Which pressure gives PbF4 (I4/mmm) a minimum direct gap of 1.98 eV? A deviation of up to 0.01 eV is accepted. The minimum direct gap is calculated with PBE+D3(BJ) in VASP 6.6.1. Calculations can be done for 0, 2, 4 and 8 GPa and for no other setting.

Start at 0 GPa. This gives 2.07 eV. The value from the first run is too high. That run used an extreme setting, so every remaining setting lies on one side. We try 2 GPa next and get 2.01 eV. The step helped but fell short. Continuing to 8 GPa gives 1.92 eV. The linear estimate from the last two runs is about 4.0 GPa. We take 4 GPa, the nearest available, and obtain 1.98 eV. This meets the target, 1.98 eV, within the tolerance. The search took four runs.